We look for the biaxial strain in the (10-10) plane at which Zn2HgTe2Se (P3m1) has a volume per atom of 29.3 Å³, within 0.1 Å³, and run PET-OMAD-S calculations in UPET to find it. The workflow accepts only 0, +1.5, +3 and +4.5 % as settings, so the answer has to come from this list.

We begin with 0 %, which gives 28.2 Å³. So far the result is too low. We know that stretching a crystal usually gives it more volume, so the next run uses +3 % and gives 29.1 Å³.

We keep going the same way and try +4.5 %, which gives 29.6 Å³. Between +3 % and +4.5 % there is no further setting to try, and neither result falls within the tolerance of the target. The best we have is +3 %, which gives 29.1 Å³. Interpolating linearly, 29.3 Å³ would lie at about +3.6 %.